The goal is a density of 6.562 g/cm³ for Sr2PbO4 (Pbam), within 0.004 g/cm³. We change the strain along [100] under uniaxial stress and calculate the density with PET-OMat-S, using UPET 0.3.1. You can run the calculation at -1.5, -0.75, 0, +0.75 and +1.5 %, but at no other setting.

We start at 0 %. The result is 6.525 g/cm³.

The current value is too low. Because stretching a crystal usually lowers its density, the next setting is -1.5 %. This run gives 6.564 g/cm³. This is within the tolerance, so the search ends.